# Setting the biaxial strain in the (001) plane for a given strain normal to the plane of Si2GeSn3N8 (C2)

The question is at which biaxial strain in the (001) plane the strain normal to the plane of Si2GeSn3N8 (C2) reaches −0.8 %, within 0.1 %. It is answered by PBEsol calculations in GPAW. The runs are restricted to -1.5, -0.75, +0.75 and +1.5 %.

A first run at +0.75 % gives −0.4 %.

Because a crystal that is stretched in a plane usually gets thinner across it, a value that is too high indicates on which side the next setting should lie. The setting +1.5 % was taken and yielded −0.8 %.

This result is accepted, as it falls within the tolerance of the target. The search required two runs.